## Finding the biaxial strain in the (0001) plane that gives GaInN2 (P3m1) a set volume per atom

The volume per atom of GaInN2 (P3m1) depends on the biaxial strain in the (0001) plane. We look for the setting that gives 13.34 Å³, within 0.03 Å³. Each run uses LDA in VASP 6.6.1. We restrict the search to the settings we can compute, which are -1.5, -0.75, 0, +0.75 and +1.5 %.

The first run, at 0 %, gives 13.06 Å³. Our current result is too low. Because stretching a crystal usually gives it more volume, we choose +1.5 % next. That run gives 13.33 Å³. That is close enough to 13.34 Å³, and we stop here after two runs.